## Strain along [11-20] under uniaxial stress as a control on the volume per atom of InSe (R3m)

The target is a volume per atom of 29.57 Å³ for InSe (R3m), within 0.03 Å³. We calculate with PBE+D3(BJ) in VASP 6.6.1 to locate the strain along [11-20] under uniaxial stress that gives it. Runs are available at -2, -1, 0, +1 and +2 % and at no other setting.

Our first run uses 0 % and returns 29.32 Å³. It is known that stretching a crystal usually gives it more volume. As the present result is too low, the search continues with +1 % and finds 29.44 Å³. A straight line through the two latest points meets the target near +2.1 %. At +2 %, the closest available setting, we obtain 29.56 Å³. With this the search reaches 29.57 Å³ within the tolerance and stops.